## Solution: choosing among crystals of space group P4/mmm by band gap

Problem: which of 12 crystals of space group P4/mmm has a band gap of 2.041 eV, to within 0.090 eV? We calculate the band gap with PBEsol in VASP 6.6.1, one candidate at a time. The structures used here were not relaxed with the same method: they had been relaxed with r2SCAN beforehand. The mean atomic mass is already known for every candidate and is listed below.

\begin{tabular}{lr}
\hline
candidate & mean atomic mass (u) \\
\hline
Ga5Sb4N & 85 \\
Ba2HfPbO6 & 76 \\
CaHfAl2O6 & 37 \\
Ga5Sb4P & 87 \\
NiIrSn4 & 121 \\
Ba4Sn5PbO15 & 64 \\
SrHfAl2O6 & 42 \\
Ba4SrSn5O15 & 59 \\
Y2Ga8Cu & 73 \\
BaSn2PbO6 & 68 \\
La2YAl3O9 & 39 \\
La2MgInAg4 & 106 \\
\hline
\end{tabular}

For crystals of space group P4/mmm, earlier results suggest a simple rule: a higher mean atomic mass usually means a smaller band gap. We let this rule steer the search.

Starting with Ba4Sn5PbO15, we find a band gap of 0.856 eV.

The result is below target, so CaHfAl2O6, with a lower mean atomic mass of 37 u, is next. It gives 2.128 eV.

The search ends here, since this is the crystal we wanted.